# Finding a given minimum direct gap among crystals with the zinc-blende structure

Among 9 crystals with the zinc-blende structure, the aim is one with a minimum direct gap of 2.231 eV, within 0.100 eV. Candidates are calculated one after another with MS2 in GPAW.

The formation energy for each candidate, from earlier calculations:

| candidate | formation energy (eV/atom) |
|---|---|
| InP | −0.25 |
| AlAs | −0.60 |
| CuBr | −0.16 |
| GaP | −0.41 |
| AlSb | −0.24 |
| GaAs | −0.34 |
| BAs | −0.12 |
| BP | −0.53 |
| BN | −1.30 |

The choice of candidates rests on earlier results for crystals with the zinc-blende structure: those with a higher formation energy mostly have a smaller minimum direct gap. I started with BP. Its minimum direct gap comes out as 4.218 eV. Above the target. InP has a higher formation energy, −0.25 eV/atom, and gives 1.033 eV. A straight line through the last two results puts the target at a formation energy of about −0.36 eV/atom. Of those left, GaAs comes nearest (−0.34 eV/atom), and it gives 0.849 eV. Contrary to expectation from formation energy, the result for GaAs lies further from the target. The search continues with another candidate. Since the value is too low, the next choice is GaP, whose formation energy is lower at −0.41 eV/atom. The result is 2.267 eV. This is the crystal in question. The search is finished after four runs.